Which of 10 elemental crystals comes to an elastic constant C12 of 30.83 GPa, within 7.00 GPa, is found by calculating the candidates one after another with PET-OMat-S in UPET.

Previous calculations have established the volume per atom of every candidate. These values are collected in the following table.

| candidate | structure | volume per atom (Å³) |
|---|---|---|
| Nb | P6/mmm | 18.71 |
| Ir | fcc | 14.52 |
| Cu | bcc | 11.84 |
| Ti | P6/mmm | 17.14 |
| Bi | bcc | 32.54 |
| Mg | R-3m | 22.73 |
| Li | bcc | 20.15 |
| Tl | hcp | 31.53 |
| As | Pm-3m | 20.38 |
| W | bcc | 16.17 |

Earlier results for elemental crystals show that those with a larger volume per atom mostly have a lower elastic constant C12. This trend guides the choice among the candidates.

First in line is Mg, with a result of 19.06 GPa.

Since the value falls short, the search moves to As, whose volume per atom of 20.38 Å³ is smaller. It gives 29.63 GPa.

The target of 30.83 GPa has now been reached closely enough, and this crystal ends the search after two runs.